### The density across crystals that contain zinc: a search for one value

Our goal is a density of 4.7 g/cm³, within 0.2 g/cm³, among 14 crystals that contain zinc. We compute the density of one candidate after another with PET-MAD-S 1.6 in UPET. Below we list the mean atomic mass of the candidates, known beforehand.

| candidate | mean atomic mass (u) |
|---|---|
| TiZn2SnO6 (R3) | 39 |
| Ca2ZnBi2 (Ibam) | 113 |
| MgZn3O4 (Pmc2_1) | 36 |
| MgZn7Se2S6 (P3m1) | 52 |
| Ca2MgZnPd (Imm2) | 55 |
| SrCa3Zn2P4 (Amm2) | 46 |
| MgZnSe2 (P3m1) | 62 |
| ZnIn2 (I4/mcm) | 98 |
| Mg3Zn4Cd2Se9 (Cm) | 71 |
| Ba2ZnAsN (P2_1/m) | 86 |
| MgZn3Pb2S6 (P4/mmm) | 69 |
| Zn2AsI (P3m1) | 83 |
| MgZn4GaOs2 (R-3m) | 92 |
| Lu2ZnO4 (I4/mmm) | 68 |

Earlier results for crystals that contain zinc show that those with a higher mean atomic mass mostly have a higher density. We use this to guide the choice. First we calculate Ca2MgZnPd, which gives a density of 3.9 g/cm³. Too low. A higher mean atomic mass should help, so we try MgZnSe2 (62 u) and get 4.2 g/cm³. A straight line through the last two results puts the target at a mean atomic mass of about 74 u. Of the candidates left, Mg3Zn4Cd2Se9 comes nearest (71 u), and it gives 4.7 g/cm³. This is the crystal we are looking for, so the search stops here.